### Finding the pressure at which Si3N4 (P6_3/m) reaches a chosen volume per atom

The aim here is a volume per atom of 10.43 Å³ for Si3N4 (P6_3/m), accurate to 0.03 Å³, and the setting to vary is the pressure. All runs use PBE in the unnamed plane-wave code. We should keep in mind that runs can only be made at the following settings: -2, -1, 0, 0.3, 0.7, 1.5, 3, 5, 7.5 and 10 GPa.

The first calculation is done at 0 GPa. It gives 10.63 Å³.

The value so far is too high. Since pressure lowers the volume per atom, the next setting should lie on the side this indicates, and so we take 5 GPa, which gives 10.42 Å³.

That lies within the tolerance of the target, so the search ends here.